Calculations with AM05 in VASP were used to find the pressure that brings the lattice parameter a of MoP (WC type) to 3.1862 Å within 0.0020 Å. The computed settings are restricted to 0, 2, 4 and 6 GPa.

The first run, at 0 GPa, gives 3.1977 Å. It is known that pressure usually shortens the lattice parameters. As the value so far is too high, the next run used 4 GPa and yielded 3.1767 Å. The last two results, connected by a straight line, meet the target at about 2.2 GPa. At 2 GPa, the closest available setting, the result is 3.1870 Å. This value lies within the tolerance of the target, and the search stops here.